# Finding the biaxial strain in the (111) plane that gives Ca3In (Fm-3m) a chosen density

For Ca3In (Fm-3m), the density depends on the biaxial strain in the (111) plane. The search seeks a density of 2.95 g/cm³, within 0.01 g/cm³. The calculations use the chgnet package with CHGNet 0.3.0. Runs can be made at -0.75, 0, +0.75 and +1.5 % only.

The first run, at 0 %, gives 3.02 g/cm³. The result so far was too high. Since stretching a crystal usually lowers its density, the next run used +0.75 %. It gave 2.99 g/cm³. A linear estimate from the last two runs puts the target near +1.75 %. The closest setting is +1.5 %, which gives 2.95 g/cm³. This is close enough to the target. The search took three runs in all.

All runs are given in the following table. They appear in the order in which they were made.

```
strain (%)  density (g/cm³)
0                      3.02
0.75                   2.99
1.5                    2.95
```